**Which pressure brings the mean nearest-neighbour distance of CaCuO2 (P4/mmm) to a set value?**

At which pressure does the mean nearest-neighbour distance of CaCuO2 (P4/mmm) reach 2.016 Å, within 0.003 Å? You answer this with PBEsol calculations in VASP. For this task, you pick your runs from 0, 5, 10 and 20 GPa and from nothing else.

The first run, at 0 GPa, gives 2.054 Å. So far the result is too high. We know that pressure usually brings the atoms closer together. This tells us which side to search, and the next run uses 10 GPa, which gives 2.017 Å. The value is within the tolerance, and the search ends after two runs.